We want the pressure at which H4C9N2O (C2/m) has a band gap of 1.153 eV, to within 0.008 eV. To find it we run LDA in SIESTA 5.4.2 at several settings. Keep in mind that the geometries were taken from an HSE06+D3 relaxation done beforehand. Calculations can be done at 0, 0.5, 1, 1.5 and 2 GPa, and at no other setting.

We start at 2 GPa and get 1.097 eV. The first run sat at one end of the available range and came out too low, so only settings on one side remain. The next run uses 1.5 GPa and gives 1.136 eV. Since the last step fell short, the next setting is 1 GPa, beyond it. It yields 1.176 eV. We stop here with no setting that works. The results for 1 GPa and 1.5 GPa lie on either side of 1.153 eV, and these two settings are next to each other, so there is nothing in between to try. Neither is within the tolerance. The closest is 1.5 GPa, giving 1.136 eV, and a straight line between the two results crosses the target at about 1.29 GPa.